The question here is at which biaxial strain in the (001) plane the density of SrTiO3 (cubic perovskite) reaches 5.162 g/cm³, within 0.020 g/cm³, and we answer it with LDA calculations in SIESTA. The settings open to us are 0, +1.5, +3 and +4.5 %, and no runs are possible in between.

At 0 %, the first calculation yields 5.284 g/cm³. Our current value is too high. Physics points the way here: stretching a crystal usually lowers its density. Following that, we moved to +3 % and obtained 5.057 g/cm³. From a straight line through the previous two points, the target should lie at roughly +1.6 %. Running at the nearest setting, +1.5 %, gives 5.170 g/cm³. That is close enough to the target of 5.162 g/cm³, and no further runs are needed.